This search looked for a crystal among 14 crystals that contain arsenic whose density was 4.90 g/cm³ to within 0.20 g/cm³. Each candidate was calculated separately with LAK in VASP.

Values of mean atomic mass, available in advance for all candidates, are listed here.

```
candidate           mean atomic mass (u)
Al5Ga2In3As10 (Pm)                  68.4
PbAs2O6 (P-31m)                     50.3
Hg2AsCl (P3m1)                     127.9
Ga4Sb2AsP (P-42m)                   78.5
Al3SbAs2 (C222)                     58.8
Y2AsPS8 (I-4m2)                     45.0
Y2AsPO8 (I-4m2)                     34.3
Ni5SiAs (P4/mmm)                    56.6
Al3AsPN (Imm2)                      33.5
Al2InAs3 (I-4m2)                    65.6
Ga2AsP (P-4m2)                      61.3
In2AsP (Cm)                         83.9
TaNbAs4 (P2/m)                      95.6
TaNbAs2 (Pc)                       105.9
```

Among crystals that contain arsenic, a higher mean atomic mass had mostly gone with a higher density in earlier results, and the choice was guided by this. The search began with Al5Ga2In3As10, whose density came out as 4.47 g/cm³. The value was too low. The search moved to a higher mean atomic mass with Ga4Sb2AsP (78.5 u), which gave 4.96 g/cm³. This crystal met the tolerance, and the search ended with it. In total, two runs were made.